Finding the pressure at which K3Sb (Fm-3m) reaches a target minimum optical phonon frequency

For K3Sb (Fm-3m), the pressure is varied until the minimum optical phonon frequency comes to 83.08 cm⁻¹, within 2.00 cm⁻¹. The calculations use LDA in Quantum ESPRESSO. Calculations are limited to 0, 1, 2, 3 and 4 GPa.

A first calculation at 0 GPa yields 61.66 cm⁻¹. Because the first run sat at the edge of the range and its value was too low, the search can only move in one direction. 2 GPa is next and yields 81.89 cm⁻¹. This matches the target within tolerance. Two runs in total.